# Search for the strain along [001] under uniaxial stress that gives Ti3NbSi2Ge2 (Pmmm) the wanted mean nearest-neighbour distance

At which strain along [001] under uniaxial stress does the mean nearest-neighbour distance of Ti3NbSi2Ge2 (Pmmm) reach 2.622 Å, within 0.001 Å? This was determined with PBE calculations in Quantum ESPRESSO. At -1.5, -0.75, 0, +0.75 and +1.5 %, and at no other setting, runs could be performed.

A value of 2.612 Å is obtained in the first run, at 0 %. Because stretching a crystal usually moves its atoms apart, a result that is too low points to +1.5 % as the next setting. That run gives 2.622 Å. This lies within the tolerance, so the search ends here.